# A target effective hole mass among crystals of four elements

One candidate at a time, LDA runs in GPAW look for a crystal among 13 crystals of four elements with an effective hole mass of 0.328 mₑ, within 0.040 mₑ. The geometries used here were relaxed with r2SCAN beforehand. The band gap of every candidate is known from earlier calculations and listed below.

```
candidate    structure  band gap (eV)
MgCdSi2P4          I-4            1.4
Ge4Sn3Te6Se         Cm            0.4
MgCdB4H16         Cmm2            4.2
LaLuY2O6            Pm            3.8
Sc2GaInS6           R3            1.5
Rb2CuSbCl6       Fm-3m            0.6
ZnCd9Hg2S12         Cm            0.6
MgZnCd3Te5          Cm            0.8
BaSr2Hf3O9      P4/mmm            3.5
Pb6Te3SeS2          Cm            0.5
MgPbTeSe           R3m            0.4
HfTiPb2O6        Fm-3m            2.2
Y2BeP2S          P-6m2            0.9
```

The choice is guided by earlier results for crystals of four elements: a larger band gap has mostly come with a larger effective hole mass.

Starting with Sc2GaInS6, the calculated effective hole mass is 0.810 mₑ. The result is too high. Next comes Ge4Sn3Te6Se, whose band gap is smaller (0.4 eV). It gives 0.203 mₑ. To go up, the next choice is MgZnCd3Te5, whose band gap of 0.8 eV is larger. It gives 0.177 mₑ. Moving away from the target, MgZnCd3Te5 shows that band gap is not the only factor. The search goes on. To go up, the next choice is MgCdSi2P4, whose band gap of 1.4 eV is larger. It gives 0.329 mₑ. With this result the search has found its crystal, after four runs.